At which share of Se replaced by S does the lattice parameter c of Cu2HgSnSe4 (I-42m) reach 11.049 Å, within 0.030 Å? This was determined with PBEsol calculations in GPAW. Runs are restricted to 0, 25, 50, 75 and 100 %.

At 50 %, the initial value is 11.182 Å. A second run at 25 % is needed, since the first value lies above the target and says nothing about the direction. It returns 11.295 Å. Joining the last two runs by a straight line gives an estimate of about 79 %, and the closest setting that can be used, 75 %, gives 11.030 Å. The result meets the target of 11.049 Å within the tolerance, which ends the search.